### What strain along [100] under uniaxial stress gives ScAlN2 (P4/mmm) the maximum zone-centre phonon frequency without LO shift we are after

The aim was a maximum zone-centre phonon frequency without LO shift of 633 cm⁻¹ for ScAlN2 (P4/mmm), within 1 cm⁻¹, by adjusting the strain along [100] under uniaxial stress. All runs were PBEsol calculations in VASP 6.6.1. Bear in mind that the only settings available for runs are -2, -1, 0, +1 and +2 %.

The first run, at 0 %, gave 630 cm⁻¹. That is below the target. To see which way the value moves, a second run was needed, and at -1 % it gave 627 cm⁻¹.

Fitting a straight line to the last two runs points to about +1.0 %. The run at +1 %, as close to that as the settings allow, gave 634 cm⁻¹. That falls within the tolerance, so no further runs were needed.